### Finding a target minimum direct gap among crystals of space group Pm that contain nitrogen

Among 11 crystals of space group Pm that contain nitrogen, which one has a minimum direct gap of 2.732 eV (within 0.200 eV)? We compute candidates singly with LAK in VASP 6.6.1. A relaxation with PBE provides the crystal structures used here.

The candidates and their known mean atomic masses:

```
candidate   mean atomic mass (u)
Si2GeN4                       26
Sc3GaN4                       33
Al4In4P3N5                    46
V3Sb3N8                       45
Al2InBN4                      29
Al4Ga4P3N5                    34
Al2GaBN4                      24
GaIn3N4                       59
Si2Ge3SnN8                    36
Hf5GeN8                       77
SiGe5N8                       36
```

Earlier results on crystals of space group Pm that contain nitrogen guide the search. In that group, crystals whose mean atomic mass is higher mostly have a smaller minimum direct gap.

1. A first calculation for Hf5GeN8 yields 1.933 eV.
2. Too low, so we turn to a lower mean atomic mass and pick GaIn3N4 (59 u). The result is 0.541 eV.
3. With GaIn3N4, the value moves the wrong way, which shows that the mean atomic mass is not the only factor. We keep searching. We need a lower mean atomic mass and take Si2Ge3SnN8, with 36 u. It returns 2.817 eV.

That matches the target 2.732 eV within the tolerance, and the search stops at this crystal after three runs.